What biaxial strain in the (100) plane gives CsPbBrCl2 (P4/mmm) the density we are after

You wanted to know what biaxial strain in the (100) plane brings the density of CsPbBrCl2 (P4/mmm) to 4.395 g/cm³, give or take 0.020 g/cm³. I ran r2SCAN calculations in GPAW 26.7.0 to find out. The calculations can only be run at -3, -2, -1 and 0 %.

At -3 %, the starting point, the result was 4.502 g/cm³.

Because stretching a crystal usually lowers its density, a value that is too high tells you which side of the range to search. I therefore went to -2 % and got 4.425 g/cm³.

Since the value moved towards the target without reaching it, I carried on in the same direction to 0 %, which gave 4.276 g/cm³.

With the target somewhere between the values at -2 % and 0 %, the obvious next step was a run at -1 %. It came out at 4.350 g/cm³.

None of the available settings gets within the tolerance. The target of 4.395 g/cm³ sits between the results for -2 % and -1 %, adjacent settings, and the better of them is -2 % with 4.425 g/cm³. A linear interpolation suggests the target would be reached at about -1.6 %.

For reference, here are all the runs described above, in the order I did them.

| strain (%) | density (g/cm³) |
|---|---|
| -3 | 4.502 |
| -2 | 4.425 |
| 0 | 4.276 |
| -1 | 4.350 |